Locating a target formation energy for CoPd4PtSi3 (Pm) by scanning the share of Si replaced by Ge

The target is a formation energy of -0.3925 eV/atom (within 0.0100 eV/atom) for CoPd4PtSi3 (Pm). Calculations with PBEsol in VASP locate the required share of Si replaced by Ge. The accessible settings are limited to 0, 33.3, 66.7 and 100 %.

Starting from 66.7 %, the result is -0.4584 eV/atom. This is too low, and one run does not indicate the direction, so a second run at 0 % follows. It gives -0.6054 eV/atom. Next comes 100 %, the setting closest to the linear estimate of about 97 %. It gives -0.3950 eV/atom. The result agrees with the target of -0.3925 eV/atom within the tolerance, and the search is complete.